For AlN (wurtzite), we searched for the biaxial strain in the (0001) plane yielding an effective hole mass of 0.696 mₑ within 0.001 mₑ, with each run calculated at the LAK level in VASP. Runs can be carried out only at -2, -1, 0, +1 and +2 %, with no intermediate settings.

The search starts at 0 % with a result of 0.708 mₑ.

This is too high, and since a single run does not show which direction to take, a second run was made at +1 %, giving 0.698 mₑ.

The value approaches the target but does not yet reach it. Going further, to +2 %, gives 0.696 mₑ.

The result lies close enough to 0.696 mₑ to fall within the tolerance, and no further runs are needed.